This record addresses the following question: which of 10 crystals of space group C2/c has a volume per atom of 12.4 Å³, within 0.4 Å³? The volume per atom is calculated for one candidate at a time with PBEsol in VASP. The following table gives the known mean atomic mass for all candidates.

```
candidate	mean atomic mass (u)
Ca2TeO5	36
NaGaGe2O6	33
PbSeO4	58
Sr2ScTaO6	50
AgSe	93
NbPO5	29
CaFeSi2O6	25
HfMo2O8	45
LiAlSi2O6	19
Si6Sn5	69
```

The search draws on a tendency seen in earlier results for crystals of space group C2/c, where those with a higher mean atomic mass mostly also have a larger volume per atom.

The first calculation, for PbSeO4, yields 15.6 Å³.

To bring the result down, a crystal with a lower mean atomic mass is chosen, namely Ca2TeO5 at 36 u, and it yields 12.8 Å³.

This crystal is the one that was sought, and the search ends here.